Goal: among 12 crystals of space group R3, one with an effective hole mass of 1.6 mₑ, within 0.1 mₑ. I run PBEsol in CP2K on the candidates one after the other.

Listing the band gap of each candidate, taken from calculations done before:

```
candidate   band gap (eV)
LuYScAlO6            4.38
ScAl2InSe6           1.17
AlBi3O6              2.10
Ga7Sb3AsP3           0.49
MgZnSn2O6            1.48
La5AlO9              3.84
TiCd2SnO6            1.92
ScAl2GaS6            1.37
MgHfZnSnO6           2.79
Ga2InBiO6            1.81
Sc2AlGaS6            1.42
AlGaIn2S6            0.82
```

From what I have seen before for crystals of space group R3, the band gap and the effective hole mass tend to rise together. I pick candidates on that basis.

For Sc2AlGaS6, the first candidate, the result is 0.4 mₑ.

That falls short, so I went to a larger band gap with MgHfZnSnO6 (2.79 eV): 2.9 mₑ.

The linear estimate from the last two results is a band gap of about 2.08 eV. The closest remaining candidate is AlBi3O6, at 2.10 eV, which gives 1.6 mₑ.

This is within tolerance, so the search ends here after three runs.